A screen of films with (001) faces that contain oxygen for a target electron affinity

We searched 11 films with (001) faces that contain oxygen for an electron affinity of 5.7 eV (within 0.2 eV). The electron affinity of each candidate was computed in turn with PBEsol in the unnamed code.

We start from the band gap values of the candidates, which earlier calculations have already provided.

```
candidate,crystal structure,film,band gap (eV)
ScVO4(001),I4_1/a,7.9 Å,2.4
SiO2(001),P4_12_12,15.8 Å,3.8
Ag2SeO4(001),Fddd,15.7 Å,0.4
LiNbO3(001),C2/c,4.9 Å,2.9
SnO2(001),Pbcn,7.9 Å,0.7
NbGaO4(001),P2/c,7.4 Å,2.6
LaBiO4(001),–,"10 Å, O at the surface",0.6
CuWO4(001),P2/c,5.0 Å,0.2
LiAlO2(001),P4_12_12,11.0 Å,3.9
Ti2SeO3(001),–,"9 Å, Se at the surface",1.6
BaO(001),rock salt,5.5 Å,2.0
```

Earlier results for films with (001) faces that contain oxygen show that those with a larger band gap mostly have a smaller electron affinity, and we use this to guide the choice among them.

For BaO(001), the first candidate, we obtain 1.0 eV. Since the value is too low, the next candidate should have a smaller band gap. We chose CuWO4(001), with 0.2 eV, and found 6.9 eV. Following a straight line through the previous two results, the target lies at a band gap of about 0.6 eV. We therefore take LaBiO4(001), whose band gap of 0.6 eV is closest among the rest, and obtain 5.2 eV. A linear estimate from the two latest results points to a band gap around 0.5 eV, and Ag2SeO4(001) (0.4 eV) is the nearest candidate still left. It gives 5.8 eV. This is close enough to 5.7 eV to satisfy the tolerance, and we take this crystal as the result.